A crystal with a surface energy of 1.22 J/m², to within 0.02 J/m², is to be found among 10 films that contain gold. Each candidate is calculated in turn with EAM in LAMMPS. The mean nearest-neighbour distance of each candidate, known from earlier calculations, is listed in the following table.

| candidate | crystal structure | film | mean nearest-neighbour distance (Å) |
|---|---|---|---|
| AgAu5(100) | C2/m | 7.2 Å | 2.8076 |
| Au3Pt(111) | Cu3Au type | 7.0 Å | 2.8020 |
| CuAu3(311) | Cu3Au type | 7.2 Å | 2.5977 |
| Ni3Au2(10-11) | R-3m | 9.4 Å | 2.5198 |
| NiAu(10-10) | R-3m | 4.1 Å | 2.5482 |
| AuPt(110) | P4/mmm | 8.0 Å | 2.7133 |
| Co3Au(111) | Cu3Au type | 6.3 Å | 2.5594 |
| AgAu2Pd(11-20) | P-6m2 | 8.7 Å | 2.7209 |
| AgAu2Pt3(100) | C2 | 7.0 Å | 2.7005 |
| Cu9Au2Pt(0001) | P-3m1 | 19.2 Å | 2.5888 |

Earlier results for films that contain gold show that those with a larger mean nearest-neighbour distance mostly have a lower surface energy. This was used to guide the choice of candidates.

For the first candidate, Co3Au(111), a value of 1.59 J/m² is found. A crystal with a larger mean nearest-neighbour distance is required, as the last value is too high. AgAu2Pt3(100), whose mean nearest-neighbour distance is 2.7005 Å, yields 1.39 J/m². Since the value is too high, a candidate with a larger mean nearest-neighbour distance is chosen. Au3Pt(111) (2.8020 Å) gives 0.62 J/m². A straight line through the last two results puts the target at a mean nearest-neighbour distance of about 2.7229 Å. Of the remaining candidates, AgAu2Pd(11-20) comes closest (2.7209 Å), and it gives 1.27 J/m². The search was stopped after four runs. A mean nearest-neighbour distance between 2.7209 Å and 2.8020 Å is expected for the wanted crystal, as inferred from the results collected and from the rule followed in the search. None of the candidates left untried lies in that interval. Of the crystals computed, AgAu2Pd(11-20) came closest, with 1.27 J/m².